The task is to find, among 11 crystals that contain carbon, one with a shear modulus of 45.5 GPa, give or take 5.0 GPa. Candidates are calculated one by one with MACE-MPA-0 in MACE 0.3.16.

The table that follows sets out the volume per atom for each candidate, taken from earlier calculations.

| candidate | structure | volume per atom (Å³) |
|---|---|---|
| Ta4VC5 | C2/m | 10.816 |
| Nb2V2MoC5 | R-3m | 10.275 |
| Ge4Sn3C3 | Cm | 18.601 |
| SnC | P6_3mc | 16.150 |
| MnCoSeC | Pmn2_1 | 12.336 |
| TaNb2C3 | Cm | 11.752 |
| CaAl2C2 | P2/m | 14.699 |
| TaSi8SnC10 | Pm | 11.472 |
| Ti3Nb3C2N4 | P3m1 | 10.380 |
| Zr2HfCN2 | I4/mmm | 12.255 |
| Ta4NbVC2N4 | P3m1 | 10.744 |

Earlier results for crystals that contain carbon show that those with a larger volume per atom mostly have a lower shear modulus, which helps to guide the choice.

Beginning with Nb2V2MoC5, we obtain a shear modulus of 165.2 GPa. The last result is too high. Going to a larger volume per atom means CaAl2C2, with 14.699 Å³, and its result is 53.9 GPa. Since the value is above the target, a crystal with a larger volume per atom comes next. SnC, whose volume per atom is 16.150 Å³, yields 48.5 GPa. With that result, the search has found its crystal, after three runs.